Question: which of the 10 crystals of space group P4/mbm has an elastic constant C11 of 59.87 GPa, within 10.00 GPa? The elastic constant C11 is calculated with PET-OMat-S in UPET, one candidate at a time. The table lists the formation energy of each candidate as obtained in earlier calculations.

```
candidate  formation energy (eV/atom)
TaNb2B2                       -0.6461
Li3Ge2                        -0.2745
Li2Sc2Sn                      -0.1950
Ti2PdSi2                      -0.7968
Ti2RuSi2                      -0.7979
Ti2PtSi2                      -0.9001
Ti2CrB2                       -0.6602
Ge2Sn3                         0.1631
Sc2Al2Sn                      -0.4316
Lu2Pd2Sn                      -0.9422
```

Trend for crystals of space group P4/mbm from earlier results: higher formation energy, mostly lower elastic constant C11. The candidates are chosen accordingly.

First, Sc2Al2Sn. Result: 97.57 GPa. Too high, so a crystal with a higher formation energy is next: Li2Sc2Sn, with formation energy -0.1950 eV/atom. It gives 62.50 GPa. The result matches the target 59.87 GPa, so this is the crystal looked for. The search stops after two runs.